Question: at which biaxial strain in the (0001) plane does the density of ScInO3 (R-3) reach 5.287 g/cm³, within 0.006 g/cm³? We answer it with calculations using PBEsol in CP2K. The available settings are -1, -0.5, 0, +0.5 and +1 %. There are no runs at any other setting.

The first calculation, at +1 %, yields 5.161 g/cm³.
The value so far is too low. Since stretching a crystal usually lowers its density, the next setting to try is +0.5 %, on the side that this points to. It gives 5.192 g/cm³.
A linear estimate from the last two runs gives about -1.03 %. The closest available setting is -1 %, and it gives 5.286 g/cm³.
This lies within the tolerance of the target, and the search is done.